At which pressure does the band gap of FeC5O5 (C2/c) reach 4.79 eV, within 0.01 eV? Calculations with HSE06+D3 in VASP answer this. Calculations can be run at 0, 0.5, 1 and 1.5 GPa and at no other settings.

The first run, at 0 GPa, gives 4.90 eV.

Result of the first run, at the edge of the range: too high. The search therefore moves to the only side left and runs 1 GPa, obtaining 4.82 eV.

A straight line through the last two runs reaches the target at about 1.38 GPa. The nearest available setting, 1.5 GPa, gives 4.79 eV.

The target is met at 1.5 GPa, with 4.79 eV.